To find which of 11 crystals that contain zirconium reaches a formation energy of −0.637 eV/atom (within 0.100 eV/atom), I ran PBEsol in VASP 6.6.1 on one candidate after another.

I collected the volume per atom of the candidates from earlier calculations in this table:

| candidate | structure | volume per atom (Å³) |
|---|---|---|
| ZrWSi | P-62m | 16.5 |
| Zr3HfCN3 | R3m | 11.9 |
| Zr2HfTiO8 | P-1 | 12.0 |
| ZrHfCd2O6 | R3 | 12.8 |
| ZrSiN2O | Cm | 14.2 |
| Zr3NbMo2N6 | Cm | 11.2 |
| ZrSi3Ge2C2 | Pm | 16.0 |
| ZrHfSi2Se8 | C222 | 26.0 |
| ZrTiW12 | Cmmm | 16.0 |
| ZrCu2Pd | P4/mmm | 14.7 |
| SrZrPd2Sb2 | R3m | 23.7 |

Among crystals that contain zirconium, a larger volume per atom has mostly gone with a higher formation energy in earlier results. I relied on that when picking candidates. The first run, on ZrSiN2O, gives −1.825 eV/atom. That is too low. The next candidate has a larger volume per atom. It is ZrWSi, at 16.5 Å³, and it gives −0.587 eV/atom. This crystal is the one I was searching for.